**The density of crystals of space group Pm-3n and the selection of a candidate**

The question here is which of 15 crystals of space group Pm-3n has a density of 13.87 g/cm³, within 0.40 g/cm³. The density is calculated for one candidate at a time with PBEsol in VASP 6.6.1. For all candidates, the known mean atomic mass is given in the following table.

```
candidate  mean atomic mass (u)
As                           75
Sn                          119
Mg                           24
Si                           28
Hf                          178
Nb3O                         74
MgO                          20
Cd                          112
Cr                           52
Zn                           65
Rh                          103
B                            11
Se                           79
Ca                           40
La                          139
```

Earlier results for crystals of space group Pm-3n show that those with a higher mean atomic mass mostly have a higher density. This guides the choice among the candidates.

First, Rh is calculated, giving a density of 12.21 g/cm³. With the value too low, Cd follows, having a higher mean atomic mass of 112 u. It gives 8.76 g/cm³. With Cd, the result departs from the target rather than approaching it, so mean atomic mass does not account for everything. The search proceeds. Since the value is too low, a crystal with a higher mean atomic mass is chosen next. This is Hf, with 178 u, and it gives 13.88 g/cm³. With this result inside the tolerance, the search among crystals ends after three runs.